The aim is the biaxial strain in the (100) plane giving TaPb2BiO6 (Amm2) a band gap of 1.667 eV, within 0.050 eV, found by PBEsol calculations in Quantum ESPRESSO 7.5. Results are available solely for -3, -1.5, 0, +1.5 and +3 %.

At 0 % the result is 1.451 eV.

As the value is too low and the trend unknown, a second run at −3 % yields 0.944 eV.

By a straight line through the two latest runs, the target lies at about +1.3 %, so +1.5 % is next, giving 1.678 eV.

As this lies within the tolerance, no further runs are needed. The search took three runs.